**Finding the biaxial strain in the (100) plane that gives AlCuPt2 (P4/mmm) a desired volume per atom**

Calculations with PBE in CP2K are used to determine the biaxial strain in the (100) plane at which AlCuPt2 (P4/mmm) reaches a volume per atom of 14.21 Å³, allowing a deviation of 0.01 Å³. Calculations are available only at -1, -0.5, 0, +0.5 and +1 %, so the answer can be given only in terms of these settings.

The search begins at +1 %, where the calculation yields 14.28 Å³. The value obtained so far is too high, and since stretching a crystal usually gives it more volume, the next run was placed at 0 %, which gave 14.14 Å³. A straight line through the last two runs reaches the target at about +0.50 %. The nearest available setting is +0.5 %, which gives 14.21 Å³. No further calculation is required, as this result already lies within the tolerance.